This search covers 16 crystals of space group Pmmm that contain nickel. The target is a Fermi velocity of 2.3 ×10⁵ m/s, within 0.1 ×10⁵ m/s, calculated with PBEsol in VASP for one candidate at a time. Earlier calculations give the volume per atom of each candidate, listed below.

```
candidate,volume per atom (Å³)
MnGaNiRh,12.7
TaCoNiRu,12.7
CoNiIrMo,12.4
Ni3Au,12.1
CoNiIrW,12.5
AlCo2Ni,11.0
MnFeNi2,10.8
ZnFeNi2,11.2
Ni2PdPt,12.7
NiCuAgPt,13.3
MnInNiRh,14.2
MnAlNiRh,12.6
FeNi2Pt,11.9
TiCoNiIr,12.2
CoNiMo2,12.6
MnCoNi2,10.7
```

For crystals of space group Pmmm that contain nickel, previous results indicate that the Fermi velocity is mostly higher where the volume per atom is larger. Candidates are chosen accordingly.

First, TaCoNiRu is calculated, giving 2.9 ×10⁵ m/s. Since the result is too high, Ni3Au is chosen next for its smaller volume per atom of 12.1 Å³. The result is 2.0 ×10⁵ m/s. From a straight line through the last two points, a volume per atom of about 12.3 Å³ is expected to meet the target. CoNiIrMo comes closest at 12.4 Å³ and gives 2.4 ×10⁵ m/s. This lies within the tolerance of the target, and the crystal is the one looked for. The search ends after three runs.